Tuning the phonon-limited electron mobility at 300 K of AlN (wurtzite) by biaxial strain in the (0001) plane

We want to find the biaxial strain in the (0001) plane at which AlN (wurtzite) has a phonon-limited electron mobility at 300 K of 516 cm²/(V s), within 10 cm²/(V s). The runs are done with PBEsol, using Quantum ESPRESSO 7.5. For the mobility, the bands were fitted to HSE06 in VASP, and the electron–phonon couplings come from a GGA in Quantum ESPRESSO. The calculations are limited to a fixed set of settings, namely 0, +1.5, +3 and +4.5 %, and no values in between are available.

The first calculation is done at 0 %. It gives 808 cm²/(V s). With the first run at one end of the range and its value too high, there is only one direction left to search. +1.5 % comes next and yields 735 cm²/(V s). That moved toward the target without reaching it. The next run is further on, at +3 %, and gives 639 cm²/(V s). Treating the last two runs as lying on a straight line, the target falls at about +4.9 %. At +4.5 %, the nearest available setting, we find 517 cm²/(V s). That lies within the tolerance of the target, so the search ends here.